Search among films with (110) faces for a target ionisation energy

Goal: find among 10 films with (110) faces a crystal whose ionisation energy is 5.4 eV, within 0.1 eV. Each candidate was calculated separately with PBE0@PBE in GPAW. Before these calculations, all structures had already been relaxed with PBEsol.

From earlier calculations we had the following values of band gap for the candidates.

```
candidate       crystal structure                     film  band gap (eV)
BN(110)                         –    8 Å, B at the surface           4.60
GaInP2(110)                Pmn2_1                   10.7 Å           2.40
In5Sb2As3(110)                  –  11 Å, Sb at the surface           1.55
RbBr(110)               rock salt                    4.8 Å           5.92
Pb3TeSe2(110)              I4/mmm                   12.5 Å           1.78
Cs2PtBr6(110)               Fm-3m                   11.3 Å           3.11
BaS(110)                rock salt                   11.4 Å           3.31
CaSO4(110)                  F-43m                    6.0 Å           7.64
Ga5B2N7(110)                    –   11 Å, B at the surface           3.32
In2AsP(110)                     –    9 Å, P at the surface           2.13
```

We used a trend from earlier results for films with (110) faces: those with a larger band gap mostly have a higher ionisation energy.

1. We started with Pb3TeSe2(110), which gave 4.9 eV.
2. Since the result was too low, we chose GaInP2(110), with a larger band gap (2.40 eV). Its result was 5.4 eV.

This was the crystal we were looking for, so the search ended after two runs.